Goal: a density of 3.99 g/cm³ for Cs2SnPbCl6 (P4/mmm), within 0.01 g/cm³, set by biaxial strain in the (001) plane. All runs are PBEsol calculations in VASP. The answer must come from runs at -2, -1, 0, +1 and +2 %, since these are the only settings that can be computed.

The search begins at 0 %, with a result of 3.85 g/cm³.

Stretching a crystal usually lowers its density. As the value is too low, -2 % is the next setting to try. It gives 3.99 g/cm³.

The result lies within the tolerance, and no further runs are needed.